The share of N replaced by As required for a prescribed mean nearest-neighbour distance in BN (zinc blende)

The aim is to find the share of N replaced by As at which the mean nearest-neighbour distance of BN (zinc blende) equals 1.787 Å to within 0.030 Å. I use PBE calculations carried out with CP2K 2026.2. I could only run calculations at 0, 25, 50, 75 and 100 %, so the answer is restricted to these settings.

At 0 %, the first calculation yields 1.571 Å. My first result, obtained at one limit of the settings, was below the target. With only one direction left to explore, I ran 50 % next and obtained 1.789 Å. This is close enough to 1.787 Å to meet the tolerance, and I stopped there.